The question is at which share of Ba replaced by Sr the maximum atomic spin moment of BaFeO3 (cubic perovskite) reaches 2.78 μB, within 0.01 μB. Calculations with PBEsol in the unnamed code are used to answer it. The accessible settings are limited to 0, 33.3, 66.7 and 100 %.

The first setting tried is 33.3 %. It gives 2.76 μB.
The result lies below the target. A single run gives no direction, so the next run is at 66.7 %. This yields 2.72 μB.
The direction of the last step was wrong. The search turns to 0 %, which yields 2.78 μB.
This meets the target of 2.78 μB within the tolerance. Three runs were needed in total.

For reference, the runs are listed below. The order follows the sequence of the calculations.

```json
[
  {"share replaced (%)": 33.3, "max. spin moment of an atom (μB)": 2.76},
  {"share replaced (%)": 66.7, "max. spin moment of an atom (μB)": 2.72},
  {"share replaced (%)": 0, "max. spin moment of an atom (μB)": 2.78}
]
```